Minimum direct gap across crystals that contain magnesium: searching for a target value

Out of 10 crystals that contain magnesium, the goal is one with a minimum direct gap of 1.69 eV, within 0.10 eV. Candidates are calculated one after another with revPBE in GPAW. Earlier calculations give the following volumes per atom for the candidates:

| candidate | structure | volume per atom (Å³) |
|---|---|---|
| MgO | wurtzite | 12.5 |
| MgAl2S4 | spinel | 19.6 |
| MgPbSeS | R3m | 24.4 |
| MgO | rock salt | 9.9 |
| MgF2 | fluorite | 10.7 |
| MgZrO3 | cubic perovskite | 13.9 |
| MgZnO2 | P3m1 | 12.6 |
| MgZnO2 | R-3m | 10.1 |
| LiMgP | half-Heusler | 18.5 |
| MgTe | wurtzite | 35.3 |

For crystals that contain magnesium, previous results suggest that the volume per atom and the minimum direct gap tend to move in opposite directions. So a candidate with a larger volume per atom is likely to have a smaller minimum direct gap. The first candidate is MgZrO3, and its minimum direct gap comes out at 1.19 eV. Too low. A smaller volume per atom should help, so MgF2 is next, with a volume per atom of 10.7 Å³, and it gives 6.82 eV. Drawing a straight line through the last two points, the target sits near a volume per atom of 13.6 Å³. The closest remaining crystal is MgZnO2 (P3m1), at 12.6 Å³, which gives 1.75 eV. So this crystal is the one, found after three runs.